## Finding the strain along [0001] under uniaxial stress that gives NbC (WC type) its target transverse strain

At which strain along [0001] under uniaxial stress does the transverse strain of NbC (WC type) come to -0.18 %, within 0.03 %? We answer this with r2SCAN runs in VASP. We can run the calculations only at -1.6, -0.8, +0.8 and +1.6 %.

At +1.6 % the calculation returns -0.34 %.

We know that a crystal that is stretched in one direction usually shrinks across it. With the value too low, the next setting is +0.8 %, and it returns -0.18 %.

The result falls within the tolerance, and the search ends.